Effect of strain along [001] under uniaxial stress on the volume per atom of HfTiSi2 (P2_1/m)

We want the strain along [001] under uniaxial stress at which HfTiSi2 (P2_1/m) has a volume per atom of 15.511 Å³, to within 0.008 Å³. The runs below use PBEsol in VASP. For this question, the choice is limited to -2.4, -1.6, -0.8 and 0 %, since those are the only settings at which runs are possible.

We start at 0 %. This gives 15.669 Å³.

At this point the result is too high. It is known that stretching a crystal usually gives it more volume. Following that, the next run uses -0.8 %, and the value there is 15.615 Å³.

The last two runs suggest, by a straight line, a setting of about -2.34 %. At -2.4 %, the closest available, the result is 15.508 Å³.

That meets the target within the tolerance, which ends the search after three runs.